We want a crystal among 10 crystals that contain zirconium whose maximum zone-centre phonon frequency without LO shift is 579.34 cm⁻¹ to within 20.00 cm⁻¹. Each candidate is calculated separately with MACE-MPA-0 in MACE.

The candidates and their known mean atomic masses:

| candidate | structure | mean atomic mass (u) |
|---|---|---|
| Zr2NbSnO8 | Amm2 | 43.5 |
| Zr2MoN3 | Immm | 53.4 |
| ZrTiSi2 | Pmc2_1 | 48.8 |
| ZrHfNb2O8 | Cm | 48.6 |
| NaScZr2O6 | Fm-3m | 34.6 |
| ZrSi | Cmmm | 59.7 |
| ZrSnO3 | P4mm | 51.6 |
| ZrSi3C4 | P3m1 | 27.9 |
| NaLaZr2O6 | P4/mmm | 44.0 |
| Zr3HfS4O4 | Cmmm | 53.7 |

In earlier results on crystals that contain zirconium, the maximum zone-centre phonon frequency without LO shift was mostly lower for those with a higher mean atomic mass. This trend guides the choice.

The first candidate is ZrSi, with a maximum zone-centre phonon frequency without LO shift of 309.52 cm⁻¹.

To raise the value, the next choice has a lower mean atomic mass: NaLaZr2O6, with 44.0 u, giving 771.86 cm⁻¹.

The last two results, joined by a straight line, point to a mean atomic mass of roughly 50.5 u. Among those left, ZrSnO3 is closest at 51.6 u, and its result is 574.86 cm⁻¹.

This crystal is the one that was looked for, so the search ends after three runs.